We look for a minimum direct gap of 0.62 eV, within 0.10 eV, among 11 crystals that contain oxygen. Each candidate is calculated in turn with PBE+D3(BJ) in CP2K 2026.2.

For each candidate, the formation energy is already available from earlier work. The table lists them.

| candidate | formation energy (eV/atom) |
|---|---|
| AgBiH4O4 (P2/m) | -0.82 |
| Te3O4 (Pmmm) | -0.40 |
| SnTeO4 (Cmmm) | -1.09 |
| LiHO (Cmcm) | -1.55 |
| ZnSiO3 (R-3) | -2.18 |
| Ga3InO6 (Cm) | -1.70 |
| BaBiBrO2 (I4mm) | -1.97 |
| Na2La2SeO3 (Imm2) | -2.34 |
| SiPbO4 (I4_1md) | -1.51 |
| AlAsO4 (P3_221) | -1.85 |
| Mg4H2O5 (P-3m1) | -2.23 |

In previous results for crystals that contain oxygen, the minimum direct gap is mostly smaller when the formation energy is higher. That trend guides which candidate to try.

1. For ZnSiO3, the first candidate, the result is 3.92 eV.
2. Too high, so a higher formation energy is wanted next. AgBiH4O4, with -0.82 eV/atom, gives 0.85 eV.
3. The result is too high. We move to a crystal with a higher formation energy, Te3O4 (-0.40 eV/atom), which gives 0.60 eV.

After three runs, Te3O4 meets the target of 0.62 eV with 0.60 eV.